At what pressure does the band gap of BiClO (P4/nmm) equal 2.721 eV to within 0.008 eV? This is determined by PBE+D3(BJ) calculations in VASP. Only the settings 0, 2, 4, 6 and 8 GPa can be computed.

Starting at 0 GPa, the result is 2.654 eV. With 2 GPa, the next run gives 2.717 eV. This setting was chosen because the first run, made at the outermost available setting, gave a value below the target, which leaves settings on one side only. With this result the target of 2.721 eV is reached within the tolerance, and the search stops.